At which pressure does the effective hole mass of H11C19 (P2_1/c) reach 2.577 mₑ, to within 0.030 mₑ? Calculations with LDA in VASP answer the question. The atomic positions and cell shapes were taken from r2SCAN+D3(BJ) relaxations done beforehand. The available runs cover 0, 0.5, 1 and 2 GPa and nothing in between.

At 0.5 GPa, the first calculation yields 2.794 mₑ. That is too high, and a single run does not show which way to go, so a second run follows at 2 GPa. It gives 2.332 mₑ. A linear estimate based on the last two runs lands at about 1.20 GPa, so the next run uses 1 GPa, the nearest available setting. It gives 2.580 mₑ. The value meets the target of 2.577 mₑ within the tolerance. The search is complete after three runs.